### Selecting a crystal from crystals of four elements by its minimum direct gap

In this protocol the minimum direct gap of 11 crystals of four elements is calculated one crystal after the other with SCAN in VASP 6.6.1 until one of them reaches 4.775 eV within 0.200 eV. The structures used here were not relaxed in the present calculations but had previously been relaxed with r2SCAN.

The following table lists the mean atomic mass of each candidate, which is already known.

<table>
<tr><th>candidate</th><th>structure</th><th>mean atomic mass (u)</th></tr>
<tr><td>Al8Sb3As3P2</td><td>P3m1</td><td>54.24</td></tr>
<tr><td>Mg2SiH2O5</td><td>Imm2</td><td>15.87</td></tr>
<tr><td>Zn5Te2Se2S</td><td>Imm2</td><td>77.21</td></tr>
<tr><td>SrHfAl2O6</td><td>P4/mmm</td><td>41.61</td></tr>
<tr><td>SrTi2SnO6</td><td>Amm2</td><td>39.81</td></tr>
<tr><td>CsCuMoS4</td><td>F-43m</td><td>60.09</td></tr>
<tr><td>NaLaSn2O6</td><td>P4/mmm</td><td>49.53</td></tr>
<tr><td>ZrHfSi2O8</td><td>Pm</td><td>37.82</td></tr>
<tr><td>Zn3Cd2Te4Se</td><td>R3m</td><td>101.03</td></tr>
<tr><td>ZnCdHgSe3</td><td>Imm2</td><td>102.55</td></tr>
<tr><td>SrAlSnH</td><td>P3m1</td><td>58.58</td></tr>
</table>

In earlier results for crystals of four elements, those with a higher mean atomic mass have mostly shown a smaller minimum direct gap, and the selection of candidates relies on this. We begin with Zn3Cd2Te4Se, and the calculation gives 0.838 eV. Because the last result is too low, we move to ZrHfSi2O8, whose mean atomic mass of 37.82 u is lower. The calculation yields 4.849 eV. This crystal thus meets the target within the tolerance, which concludes the search after two runs.